Which of 11 crystals of space group R-3m reaches a longitudinal speed of sound of 4.941 km/s, within 0.200 km/s? To answer this, the longitudinal speed of sound is computed with MACE-MPA-0 in MACE for one candidate at a time. The following table gives the mean nearest-neighbour distance of the candidates, taken from calculations made earlier.

```
candidate   mean nearest-neighbour distance (Å)
LuYCu6                                    2.552
Cs5AuSb2                                  3.438
ThB2C                                     1.788
Zr2CO                                     2.306
VMoN2                                     2.096
LaNd                                      3.712
KCrS2                                     2.619
CrAl2B6                                   1.885
Li2NbCr3O8                                2.011
TaNbCo4                                   2.518
TiTaAl3Co3                                2.647
```

Among crystals of space group R-3m, earlier results show that those with a larger mean nearest-neighbour distance mostly have a lower longitudinal speed of sound. This guides the choice of the next candidate.

1. The first candidate is Zr2CO, whose longitudinal speed of sound comes out as 7.227 km/s.
2. Since the result lies above the target, a crystal with a larger mean nearest-neighbour distance is taken next: TiTaAl3Co3, at 2.647 Å, which gives 5.473 km/s.
3. With the last result too high, Cs5AuSb2 is chosen next for its larger mean nearest-neighbour distance of 3.438 Å. Its calculation gives 2.132 km/s.

No crystal found in the search reaches 4.941 km/s, and the workflow therefore closes after three runs. Following the rule used to choose candidates, and in light of the values already computed, the mean nearest-neighbour distance of the wanted crystal is expected to lie between 2.647 Å and 3.438 Å. None of the untried candidates does, so the search ends with TiTaAl3Co3's 5.473 km/s as the closest result.